The question is at what strain along [0001] under uniaxial stress the density of FeNi (R-3m) reaches 8.858 g/cm³, to within 0.005 g/cm³. It is answered by calculations with PBEsol in VASP. The set-up allows -1, -0.5, 0, +0.5 and +1 % only, so any answer has to come from one of these.

The first run, at +0.5 %, gives 8.803 g/cm³. Current result too low. Physically, stretching a crystal usually lowers its density. That points towards 0 %, which returns 8.829 g/cm³. The last two runs, joined by a straight line, point to roughly -0.56 %. Running at -0.5 %, the nearest available, gives 8.855 g/cm³. This meets the target of 8.858 g/cm³ to within the tolerance, and the search ends.